### Finding the share of Sb replaced by Bi that gives ScSb (rock salt) a target entropy at 298 K

Using PBEsol in VASP, the share of Sb replaced by Bi was adjusted from run to run to bring the entropy at 298 K of ScSb (rock salt) to 37.54 J/(K·mol of atoms), within 0.20 J/(K·mol of atoms). The available settings are limited to 0, 25, 50, 75 and 100 %.

Run 1 is at 75 % and gives 38.80 J/(K·mol of atoms).
Being too high, the first result leaves the direction open. A second run at 50 % returns 37.55 J/(K·mol of atoms).
This meets the target within the tolerance, and the search finished after two runs.